**Screening copper vacancies for a target defect formation energy**

The search covers 12 copper vacancies, and ends when a candidate with a defect formation energy of 0.36 eV, within 0.06 eV, is found. Each PBEsol calculation is done in VASP 6.6.1.

Each candidate's outward shift of the neighbours is already known from earlier work and is given in the table below.

```
candidate     crystal structure                                                                defect  mean outward shift of neighbours (Å)
CuAgS                      Cmcm                                          Cu vacancy, cell of 23 atoms                                -0.045
ScInCu2O4                 P-3m1                                          Cu vacancy, cell of 31 atoms                                 0.087
Al8Cu3Pt                   C222                            Cu vacancy (site 2 of 3), cell of 35 atoms                                -0.048
LaCu5                    P6/mmm                            Cu vacancy (6-fold site), cell of 35 atoms                                 0.009
Cu2NF                     P-4m2                                          Cu vacancy, cell of 31 atoms                                 0.022
Al3Cu3AgPt5                P2/m                  Cu vacancy (next to 4 Al and 8 Pt), cell of 23 atoms                                -0.031
ZrCuSiAs                 P4/nmm                                          Cu vacancy, cell of 31 atoms                                -0.047
Cu                          hcp  Cu vacancy, +2% biaxial strain in the (0001) plane, cell of 35 atoms                                -0.023
Al5Cu4Ir                   P4/m                                          Cu vacancy, cell of 29 atoms                                -0.083
Mg3Cu5                     C222                            Cu vacancy (site 2 of 4), cell of 31 atoms                                -0.005
Ti2CuW2                      Cm                                          Cu vacancy, cell of 24 atoms                                -0.016
Ba2LaTlCu2O7               Pmm2                                          Cu vacancy, cell of 25 atoms                                 0.130
```

Candidates are picked using a trend seen in earlier results for copper vacancies, where a larger outward shift of the neighbours mostly goes with a higher defect formation energy. The first candidate is the Cu vacancy in Ti2CuW2, with a defect formation energy of 1.76 eV. Too high, so the Cu vacancy in Al5Cu4Ir is chosen next for its smaller outward shift of the neighbours of -0.083 Å. Its result is 0.29 eV. The value is below the target. The next candidate has a larger outward shift of the neighbours: the Cu vacancy in Al8Cu3Pt, at -0.048 Å, which gives 1.10 eV. The search ended without a match. Going by the results so far and the rule that guided the search, the wanted crystal should have an outward shift of the neighbours between -0.083 Å and -0.048 Å, but none of the untried candidates falls within that range. The closest result was that of the Cu vacancy in Al5Cu4Ir, at 0.29 eV.